The aim is to find the strain along [010] under uniaxial stress at which AlCuAgPt (Pmmm) has a transverse strain of 0.5 %, to within 0.1 %. Each trial setting is calculated with MACE-MPA-0 using MACE. Runs are available at -1, -0.5, +0.5 and +1 % and at no other settings.

A first calculation at +0.5 % returns -0.2 %. The value obtained so far is too low. Since a crystal that is stretched in one direction usually shrinks across it, the next run uses -1 %, which gives 0.5 %. The result is close enough to the target of 0.5 %, and no further runs are needed.